Searching crystals of three elements for a given minimum direct gap

A crystal is sought among 11 crystals of three elements whose minimum direct gap lies within 0.20 eV of 2.78 eV. The candidates are calculated in turn with HSE06, run in VASP 6.6.1.

Earlier calculations give the following values of mean nearest-neighbour distance for the candidates.

| candidate | mean nearest-neighbour distance (Å) |
|---|---|
| CsNa2Sb (Heusler) | 3.49 |
| Sn3PbTe4 (Pm-3m) | 3.20 |
| BaSnO3 (cubic perovskite) | 2.23 |
| Al5InSb6 (P3m1) | 2.69 |
| ScAlO3 (R-3c) | 1.91 |
| AgBiS2 (R3m) | 2.58 |
| SiPbO4 (F-43m) | 1.67 |
| AlBiO3 (Cm) | 1.90 |
| YAsO3 (R3m) | 1.87 |
| TlPbBr3 (I4/mcm) | 3.10 |
| Ga2TeSe (Ima2) | 2.68 |

For crystals of three elements, earlier results suggest that a larger mean nearest-neighbour distance usually comes with a smaller minimum direct gap, so the choice follows that trend.

We start with CsNa2Sb, which gives 1.33 eV. A candidate with a smaller mean nearest-neighbour distance should bring the value up. The next one is TlPbBr3, whose mean nearest-neighbour distance is 3.10 Å, and it gives 2.68 eV. Since this value is within the tolerance of the target, the crystal is the one sought, found after two runs.